## A maximum gap near the Fermi level to order: choosing from point defects in crystals that contain indium

Among 12 point defects in crystals that contain indium, I looked for a maximum gap near the Fermi level of 1.208 eV to within 0.050 eV, calculating one candidate at a time with r2SCAN+D3(BJ) in the unnamed plane-wave code. For each candidate, the distance to the site's neighbours is known from earlier calculations. Here are the values.

\begin{tabular}{lrrr}
\hline
candidate & crystal structure & defect & mean distance to neighbours (Å) \\
\hline
GaInF6 & R-3 & Si-doped, cell of 32 atoms & 1.712 \\
In8TeSe6S & Cm & 6.25\% Zn & 2.515 \\
MgInAg2F7 & Imma & Hg-doped, cell of 44 atoms & 2.313 \\
In2SeS & P6\_3mc & N-doped, cell of 32 atoms & 2.166 \\
InGaZnO4 & R3m & N-doped, cell of 28 atoms & 2.136 \\
InCuO2 & R-3m & 6.25\% S & 1.984 \\
Mg2InSbN4 & Pmn2\_1 & Ge-doped, cell of 32 atoms & 1.870 \\
InSbTe2S & R3m & Se-doped, cell of 35 atoms & 2.789 \\
InBi3Se6 & Cm & Hf-doped, cell of 30 atoms & 2.704 \\
Ga3InSe4 & P3m1 & Al-doped, cell of 32 atoms & 2.435 \\
InSbS & C2/m & Se-doped, cell of 36 atoms & 2.675 \\
Y3Al2GaIn2N8 & Cm & Ti-doped, cell of 32 atoms & 2.174 \\
\hline
\end{tabular}

For point defects in crystals that contain indium, earlier results show a clear tendency: a larger distance to the site's neighbours mostly comes with a smaller maximum gap near the Fermi level. I let this guide the choice.

I began with N-doped InGaZnO4 and got 1.443 eV. Since the value is too high, I chose Ti-doped Y3Al2GaIn2N8, with a distance to the site's neighbours of 2.174 Å, which is larger. The result is 1.344 eV. That is too high, so next comes a crystal with a larger distance to the site's neighbours: Al-doped Ga3InSe4, with 2.435 Å. It gives 1.267 eV. Fitting a straight line to the last two results suggests a distance to the site's neighbours of about 2.635 Å. The nearest remaining candidate, Se-doped InSbS with 2.675 Å, gives 1.205 eV. So this is the crystal the search was meant to find.